The runs below search for the strain along [0001] under uniaxial stress that gives CoNiSi4 (R-3m) a mean nearest-neighbour distance of 2.3114 Å, allowing 0.0010 Å either way. They were done with PBE in VASP 6.6.1. Within this data set, results can only be looked up at 0, +1.5, +3 and +4.5 %.

The first run, at +4.5 %, gives 2.3364 Å. So far the value is too high. It is known that stretching a crystal usually moves its atoms apart. This points to +1.5 % as the next setting, and the run there gives 2.3215 Å. The last two runs define a straight line that meets the target at about -0.5 %. The nearest setting available is 0 %, where the calculation gives 2.3108 Å. This meets the target of 2.3114 Å within the tolerance. The search took three runs in total.

The table below lists all of the runs described above, in the order in which they were made.

```
strain (%)  mean nearest-neighbour distance (Å)
4.5                                      2.3364
1.5                                      2.3215
0                                        2.3108
```